Using the unnamed code with PBEsol, the bulk modulus was computed candidate by candidate to find which of 14 crystals that contain antimony comes to 112.2 GPa within 5.0 GPa. For reference, the table below lists the mean nearest-neighbour distance of all candidates, taken from earlier calculations.

```
candidate,mean nearest-neighbour distance (Å)
Al2GaInSb2AsP (Cm),2.4898
GaIn3Sb2As2 (P-4m2),2.6502
Cs2BiSbTe4 (C2/m),3.2565
GaIn3Sb3P (R3m),2.5852
Ga5In3Sb8 (I-4m2),2.6883
B5SbAsP3 (R3m),1.9938
Sc2NbSbO8 (Cm),1.9422
In6SbP5 (P3m1),2.5683
GaIn2SbAs2 (I-4m2),2.6004
Ni2SbAs (P-6m2),2.4545
Li9BiSb2 (Immm),2.8155
Al3In3SbAs3P2 (P31m),2.4897
NaMgSb (P4/nmm),2.9779
AlGa2In2Sb5 (R3m),2.6851
```

Since, for crystals that contain antimony, a larger mean nearest-neighbour distance has mostly been found together with a lower bulk modulus, this trend served as a guide for the choice. First in line is GaIn3Sb2As2, yielding 50.3 GPa. Below target. Next is B5SbAsP3, chosen for its smaller mean nearest-neighbour distance (1.9938 Å), with the result 144.4 GPa. As the value is above the target, Ni2SbAs is chosen next for its larger mean nearest-neighbour distance of 2.4545 Å, and it gives 140.9 GPa. Too high. A crystal with a larger mean nearest-neighbour distance is chosen, GaIn2SbAs2 (2.6004 Å), and gives 53.4 GPa. A straight line through the last two results puts the target at a mean nearest-neighbour distance of about 2.5024 Å. Of the remaining candidates, Al2GaInSb2AsP comes nearest (2.4898 Å) and gives 60.0 GPa. Since the value is below the target, the next choice is Al3In3SbAs3P2, whose mean nearest-neighbour distance is smaller at 2.4897 Å. The result is 64.3 GPa. At the end of the search, no candidate matched. The results so far, combined with the rule that guided the selection, narrow the expected mean nearest-neighbour distance to values between 2.4545 Å and 2.4897 Å. No candidate left untried falls within these bounds. The closest result, 140.9 GPa, was obtained for Ni2SbAs over six runs in total.